Calculations with PET-OMat-S in UPET 0.3.1 are used to identify which of 12 crystals that contain magnesium has a volume per atom of 31.27 Å³, within 0.80 Å³. The candidates are treated one at a time.

The known mean atomic masses of the candidates are listed in the table below.

```
candidate              mean atomic mass (u)
MgZr2TiBi2 (Immm)                       112
MgCu2 (cubic Laves)                      50
MgCuO2 (Pmn2_1)                          30
MgSiAs2 (Pna2_1)                         51
Mg6SiGeSn (Imm2)                         41
Mg3Hg3As2P (P-6)                         95
MgSe (wurtzite)                          52
MgAl2Cu (Cmcm)                           35
Mg4SiGeSn2N8 (P1)                        34
MgBe2P2 (P-3m1)                          21
Mg3CdTe4 (Cm)                            87
Mg2MnNi4RhC2 (I4/mmm)                    47
```

For crystals that contain magnesium, earlier results indicate that the volume per atom is mostly larger where the mean atomic mass is higher. The choice of the next candidate follows this.

The first crystal calculated is MgSiAs2, with the result 24.20 Å³.

The result lies below the target. Moving to a higher mean atomic mass, the next candidate is Mg3CdTe4, at 87 u, and it gives 34.99 Å³.

This is too high, so a crystal with a lower mean atomic mass is taken next: MgSe, whose mean atomic mass is 52 u. It gives 26.95 Å³.

The search ends here without a match. Taken together with the guiding rule, the results so far place the mean atomic mass of the wanted crystal between 52 u and 87 u, yet none of the untried candidates falls in this interval. The closest result, obtained after three runs, was that of Mg3CdTe4, at 34.99 Å³.